The aim was to find the biaxial strain in the (0001) plane at which the in-plane stress of Hf5Se4S6 (P3m1) reached 2.9 GPa, within 0.3 GPa. Calculations with PBE+D3(BJ) in GPAW were used to answer this. Runs were possible only at the following settings: -2, -1, +1 and +2 %.

At -1 %, the first run gave -1.6 GPa.

At this point the result was too low. It is known that more stretching needs more tensile stress. The search therefore moved to +1 %, which gave 1.5 GPa.

Following a straight line through the last two points, the target was expected at about +1.9 %. The next run, at +2 %, gave 2.9 GPa.

This met the tolerance, and no further runs were needed. In total, three runs were made.